## Finding the pressure at which AlInAsP (Pmm2) reaches a target volume per atom

At which pressure does the volume per atom of AlInAsP (Pmm2) reach 24.631 Å³, within 0.030 Å³? This section answers the question with PBE calculations in Quantum ESPRESSO 7.5. Calculations are available only at 0, 0.5, 1 and 1.5 GPa.

The first run, at 0 GPa, gives 24.827 Å³. So far the value is too high. It is known that pressure lowers the volume per atom. The next run accordingly used 1 GPa and obtained 24.453 Å³.

A straight line through the previous two results crosses the target at about 0.52 GPa. Taking the nearest available setting, 0.5 GPa, yields 24.636 Å³. The target of 24.631 Å³ is met at 0.5 GPa, where the value is 24.636 Å³. The search required three runs.